**Adjustment of the strain normal to the plane of KCr2FeO8 (C2/m) by variation of biaxial strain in the (001) plane**

The target is a strain normal to the plane of -2.03 % ± 0.20 % for KCr2FeO8 (C2/m). The biaxial strain in the (001) plane is varied, and each setting is evaluated with SevenNet-l3i5 in SevenNet. The runs are restricted to the settings -2, -1, +1 and +2 %.

The search was started at +1 %, where a value of -0.93 % was obtained.

As the result is too high and a crystal that is stretched in a plane usually gets thinner across it, the search was moved accordingly. With +2 %, -1.90 % was obtained.

The target of -2.03 % is thereby met within the tolerance, and the search was stopped.